For SiO2 (rutile), we look for the strain along [110] under uniaxial stress that brings the density to 4.296 g/cm³, allowing a deviation of 0.007 g/cm³, and we do so by running PBEsol calculations in VASP. We should keep in mind that runs are possible only at -2, -1, 0, +1 and +2 %.

At 0 %, the first calculation gives a value of 4.228 g/cm³. We know that stretching a crystal usually lowers its density. With the current value too low, this points us toward −1 %, and the run there gives 4.261 g/cm³. A linear estimate from the last two runs places the target near −2.1 %. The nearest setting we can use is −2 %, and there the calculation gives 4.295 g/cm³. That falls within the tolerance, so no further runs are needed, and the search is complete after three runs.

To summarise the procedure, the table lists every run described so far, in the sequence in which it was performed.

\begin{tabular}{lr}
\hline
strain (\%) & density (g/cm³) \\
\hline
0 & 4.228 \\
-1 & 4.261 \\
-2 & 4.295 \\
\hline
\end{tabular}